The task is to find the biaxial strain in the (001) plane at which the volume per atom of CaMoO4 (I4_1/a) reaches 12.93 Å³, within 0.03 Å³. We answer this with PBEsol calculations in VASP 6.6.1. The settings we are able to run are -2, -1, 0, +1 and +2 %, and no others.

The first run, at 0 %, gives 12.79 Å³. A value that is too low has to be corrected, and because stretching a crystal usually gives it more volume, the correction means going to +1 %. That run gives 12.95 Å³. The result lies within the tolerance, which completes the search. Between the runs, an interpolation puts exactly 12.93 Å³ at roughly +0.88 %.